### Screening point defects in crystals that contain tin by change in volume per atom

The target is a change in volume per atom of 2.698 %, within 0.200 %, among 13 point defects in crystals that contain tin. Each candidate's change in volume per atom is calculated in turn with PBE+D3(BJ) in GPAW 26.7.0.

The distance to the site's neighbours for each candidate, from earlier calculations:

| candidate | crystal structure | defect | mean distance to neighbours (Å) |
|---|---|---|---|
| Sn2Se3S | P3m1 | N-doped, cell of 24 atoms | 2.21 |
| Sn5Se9S | P3m1 | Sb-doped, cell of 45 atoms | 2.94 |
| PtSn2S6 | P-3m1 | As-doped, cell of 36 atoms | 2.48 |
| SnSe2 | CdI2 type | Cl-doped, cell of 27 atoms | 2.81 |
| MoSnS4 | P-6m2 | In-doped, cell of 24 atoms | 2.57 |
| Sn3Se5S | P3m1 | As-doped, cell of 36 atoms | 2.74 |
| HfSnSe3S | P3m1 | 8.33% Br | 2.80 |
| Cu5AuSn6 | P-3m1 | 16.7% In | 2.74 |
| GeSn3Se8 | P-3m1 | Ga-doped, cell of 36 atoms | 2.62 |
| SnSeS | Cm | P-doped, cell of 24 atoms | 2.60 |
| ZrSn3Se8 | P-3m1 | I-doped, cell of 36 atoms | 3.04 |
| Pt2SnSe6 | P-3m1 | Br-doped, cell of 36 atoms | 2.90 |
| HfSnS4 | P-3m1 | As-doped, cell of 24 atoms | 2.69 |

Among point defects in crystals that contain tin, a larger distance to the site's neighbours has mostly gone with a larger change in volume per atom in earlier results. That guided the choice here.

For Cu5AuSn6 with 16.7% In, the first candidate, the result is -0.817 %.

That is too low, so the next candidate has a larger distance to the site's neighbours: I-doped ZrSn3Se8, at 3.04 Å. It gives 2.818 %.

I-doped ZrSn3Se8 meets the target with 2.818 %, after two runs.